**Control of the volume per atom of LiZnP (half-Heusler) through the strain along [001] under uniaxial stress**

This section finds the strain along [001] under uniaxial stress that gives LiZnP (half-Heusler) a volume per atom of 15.181 Å³, within 0.006 Å³. All runs used PBEsol as implemented in VASP. Only -0.5, 0, +0.5 and +1 % are available as settings for the runs.

The run at 0 % gives 15.221 Å³.

It is known that stretching a crystal usually gives it more volume. The result so far was too high, so the next setting was −0.5 %. This gave 15.179 Å³.

The search stops here, since the result matches 15.181 Å³ within the tolerance.